A search among crystals that contain carbon for a given basal-plane phonon-limited electron mobility at 300 K

This search looks among 10 crystals that contain carbon for one with a basal-plane phonon-limited electron mobility at 300 K of 399.59 cm²/(V s), within 20.00 cm²/(V s). Candidates are calculated one by one with r2SCAN in VASP 6.6.1. The mobility also draws on other calculations: HSE06 bands from VASP, and GGA electron–phonon couplings from Quantum ESPRESSO. For each candidate, earlier calculations provide the effective electron mass. These values are given in the table.

| candidate | structure | electron mass (mₑ) |
|---|---|---|
| InSiCN | P3m1 | 0.233 |
| Al2CO | P-4m2 | 0.284 |
| CaAl2C2 | P-3m1 | 0.391 |
| Ti2CN4 | P-3m1 | 1.094 |
| Al2TeC | I-42d | 0.294 |
| B2CS | I-42d | 0.351 |
| Al2CS | I-42d | 0.323 |
| Al2CO | I-42d | 0.375 |
| Al2CS | P-4m2 | 0.273 |
| B2TeC | I-42d | 0.264 |

Earlier results for crystals that contain carbon show a trend. Those with a larger effective electron mass mostly have a lower basal-plane phonon-limited electron mobility at 300 K. We use this to guide the choice.

For Al2TeC, the first candidate, the calculated basal-plane phonon-limited electron mobility at 300 K is 626.53 cm²/(V s).

Too high. A crystal with a larger effective electron mass is next. CaAl2C2 has 0.391 mₑ and gives 269.91 cm²/(V s).

A linear estimate from the last two results gives an effective electron mass of about 0.356 mₑ. The closest remaining candidate is B2CS, at 0.351 mₑ. It gives 791.34 cm²/(V s).

The value exceeds the target. Al2CO (I-42d), whose effective electron mass is larger at 0.375 mₑ, is calculated next. It gives 388.00 cm²/(V s).

This crystal is the one we looked for. The search ends here.